Solution: a crystal among crystals of two elements with a set density of states near the Fermi level

Problem: find a crystal among 12 crystals of two elements with a density of states near the Fermi level of 0.38 states/eV per atom, within 0.01 states/eV per atom. Method: calculate the density of states near the Fermi level with PBE+D3 in CP2K 2026.2, candidate by candidate.

We begin from earlier calculations, which give the following volume per atom for the candidates.

```
candidate  structure  volume per atom (Å³)
PbBi       CsCl type                31.966
LaZn2         P6/mmm                22.122
BP         rock salt                 9.837
AlCd            R-3m                19.306
SrTl       CsCl type                34.058
InAu       CsCl type                20.744
Li3Ga          Fm-3m                15.404
Au4C3           R-3m                14.633
SiC        NiAs type                 8.374
InTe       rock salt                30.584
LuTe       rock salt                27.172
ZnCu       CsCl type                12.423
```

In crystals of two elements, as earlier results show, the density of states near the Fermi level is mostly higher where the volume per atom is larger. This points to which candidate to take.

The search starts with PbBi, which gives 0.60 states/eV per atom. This is too high, so the next candidate should have a smaller volume per atom: LaZn2, with 22.122 Å³. It gives 0.84 states/eV per atom. With LaZn2, the value moved away from the target instead of towards it. This shows that the volume per atom does not settle the matter alone, and the search continues. Since the value is too high, we choose BP, whose volume per atom is smaller, at 9.837 Å³. Its result is 0.37 states/eV per atom. This crystal meets the target of 0.38 states/eV per atom within the tolerance, so it is the one we wanted.